Goal of this workflow: a formation energy of -0.41 eV/atom (within 0.01 eV/atom) for Al3InSb4 (P-43m), reached by adjusting the share of Sb replaced by As. Each run is a MACE-MPA-0 calculation in MACE. The settings available for a run are 0, 25, 50, 75 and 100 %, and nothing in between.

To begin, we calculate at 50 %. The result is -0.25 eV/atom. That is too high, and one run does not tell us which way to go, so we try 100 % next. It gives -0.41 eV/atom. This is within the tolerance of the target, so the search stops here.